Target: a change in volume per atom of -3.27 % ± 0.30 % for H10C14SNO (P2_1/c). The setting varied is pressure, and each run is an r2SCAN+D3(BJ) calculation in the unnamed plane-wave code. The available settings are limited to 0.5, 1, 1.5 and 2 GPa.

The first run, at 1 GPa, gives -6.02 %. The value is below the target. With only one point the direction is unclear, so 1.5 GPa is tried next, giving -8.24 %.

A straight line through the last two runs reaches the target at about 0.38 GPa. The nearest available setting is 0.5 GPa, which gives -3.32 %. This is within the tolerance of the target, so the search ends here.